# Adjusting pressure to reach a target lattice parameter c in TaSbCl8 (Cmmm)

Target for this search: a lattice parameter c of 7.6384 Å for TaSbCl8 (Cmmm), within 0.0040 Å, set by choosing the pressure. The runs are done with optB88-vdW in CP2K. We can run the calculations at 0, 0.5, 1, 1.5 and 2 GPa, and at no other settings.

The search begins at 2 GPa, which gives 7.5824 Å. Our value at this stage is too low, and pressure usually shortens the lattice parameters. The next setting is therefore 1.5 GPa, with a result of 7.5985 Å. Since the value moved the right way but fell short, 1 GPa is tried next, with a result of 7.6164 Å. From the last two runs, a straight line puts the target at about 0.39 GPa. Closest to that is 0.5 GPa, with a result of 7.6357 Å. That is close enough to 7.6384 Å, and the search stops after four runs.

The table below lists every run described above, in the order in which it was made.

| pressure (GPa) | c (Å) |
|---|---|
| 2 | 7.5824 |
| 1.5 | 7.5985 |
| 1 | 7.6164 |
| 0.5 | 7.6357 |